## Finding the biaxial strain in the (0001) plane at which Li2BiSbO6 (R3) reaches the wanted mean nearest-neighbour distance

For Li2BiSbO6 (R3), I look for the biaxial strain in the (0001) plane at which the mean nearest-neighbour distance comes to 2.0204 Å, within 0.0010 Å, using PET-OMAD-S in UPET. Keep in mind that the setup allows -1.6, -0.8, 0, +0.8 and +1.6 % and nothing else.

My first run is at 0 %. It gives 2.0338 Å. At this point the result is too high, and stretching a crystal usually moves its atoms apart. That points to −1.6 %, and the run there gives 2.0199 Å. It falls within the tolerance, which ends the search after two runs.